Calculations with PET-OMAD-S in UPET were used to determine at which share of Zn replaced by Hg the mean nearest-neighbour distance of ZnSe (zinc blende) comes to 2.4441 Å, within 0.0100 Å. Runs are available at 0, 25, 50, 75 and 100 % and at no other settings, which means the setting in question can only be one of these.

At 75 %, the first value obtained is 2.5305 Å. Since the value is too high and one run cannot indicate the direction, a second calculation is carried out at 50 %, with a result of 2.5027 Å. The change went the right way but fell short, and a run further along, at 25 %, yields 2.4740 Å. Continuing in the same direction, the next run at 0 % gives 2.4404 Å. The result is within the tolerance of the target, which concludes the search.